## Determination of the pressure that gives ScS (rock salt) a specified lattice parameter a

For ScS (rock salt), the pressure is varied until the calculated lattice parameter a equals 5.1313 Å within 0.0050 Å. All runs use PBE in CP2K. Calculations are available only at the following settings: 0, 2.5, 5 and 7.5 GPa.

The starting point is 0 GPa. The result there is 5.2039 Å.
With the result too high, the next setting is chosen on the side indicated by physics: pressure usually shortens the lattice parameters. The run at 5 GPa returns 5.1290 Å.
This satisfies the tolerance, and the search is concluded.
If interpolated between the runs, exactly 5.1313 Å would correspond to approximately 4.85 GPa.